Which of 9 crystals that contain titanium has an effective hole mass of 0.54 mₑ, within 0.04 mₑ? The effective hole mass is calculated for one candidate at a time. The calculations use r2SCAN+rVV10 in the unnamed code. The structures came from an earlier relaxation. That relaxation used PBEsol.

Each candidate's minimum direct gap comes from an earlier calculation. The table gathers these values.

| candidate | structure | minimum direct gap (eV) |
|---|---|---|
| Ti2SnPbO6 | P4/mmm | 1.5 |
| Zr2TiPb3O9 | Amm2 | 3.3 |
| Zr2TiGe3O9 | Amm2 | 3.0 |
| Zr2TiSn3O9 | Amm2 | 2.6 |
| HfTiSi4N8 | Pm | 2.6 |
| Sr2TiGeO6 | P-3m1 | 2.9 |
| Sr3Zr2TiO9 | Cmmm | 3.3 |
| Zr2Hf2TiO10 | R-3m | 2.5 |
| ZrTi3O8 | Pmm2 | 3.4 |

The choice is guided by earlier results. In crystals that contain titanium, the minimum direct gap and the effective hole mass mostly rise together. A larger minimum direct gap points to a larger effective hole mass.

Start with Sr3Zr2TiO9. The calculation gives 1.42 mₑ. This lies above the target. A smaller minimum direct gap should help. Zr2TiSn3O9 is taken next, with a minimum direct gap of 2.6 eV. The result is 0.53 mₑ. This crystal meets the target of 0.54 mₑ. The search is complete.